## Searching point defects in crystals that contain oxygen for a wanted change in volume per atom

This entry follows a search through 8 point defects in crystals that contain oxygen for a change in volume per atom of 4.242 %, within 0.300 %. Each candidate is calculated in turn with PET-OMat-S+D3(BJ), using UPET.

Here is the distance to the site's neighbours for each candidate, taken from earlier calculations.

```
candidate  crystal structure                      defect  mean distance to neighbours (Å)
Rb3As5O9                P31m  Si-doped, cell of 34 atoms                             1.65
Hf3TiO8                I-42m  La-doped, cell of 24 atoms                             2.36
In2Si2O7                C2/m  Ti-doped, cell of 44 atoms                             2.01
Si2N2O                Cmc2_1   S-doped, cell of 40 atoms                             2.15
HfTi3O8                 P2/m                    6.25% Cl                             2.38
ZnCoO3                   R-3  Mg-doped, cell of 40 atoms                             2.01
La2AlFeO6                R-3  Mg-doped, cell of 40 atoms                             2.03
SiGe2SnO8               C2/m                    4.17% Cl                             2.29
```

In earlier results for point defects in crystals that contain oxygen, the ones with a larger distance to the site's neighbours have mostly had a larger change in volume per atom too. We use this to pick the next candidate.

The first candidate is Mg-doped ZnCoO3, with a change in volume per atom of -0.153 %. Since that is too low, we pick La-doped Hf3TiO8, whose distance to the site's neighbours is larger at 2.36 Å. Its result is 6.027 %. The last two results, joined by a straight line, point to a distance to the site's neighbours near 2.26 Å. Of the remaining crystals, SiGe2SnO8 with 4.17% Cl fits best (2.29 Å). Its result is 4.181 %. This is the crystal the search was after, found after three runs.